Our aim was to tune the strain along [100] under uniaxial stress until the volume per atom of In5As4P (I-4) came within 0.009 Å³ of 27.568 Å³. All runs were done in tblite 0.8.0 with GFN1-xTB. The calculations could be done at -3, -2, -1 and 0 % only.

We started at 0 % and got 27.753 Å³. So far the value is too high. We know that stretching a crystal usually gives it more volume, so the next step was -2 %, which gave 27.634 Å³. The linear estimate from the last two runs is about -3.1 %. We used -3 %, the nearest available setting, which gives 27.566 Å³. That is within the tolerance, so the search stops here.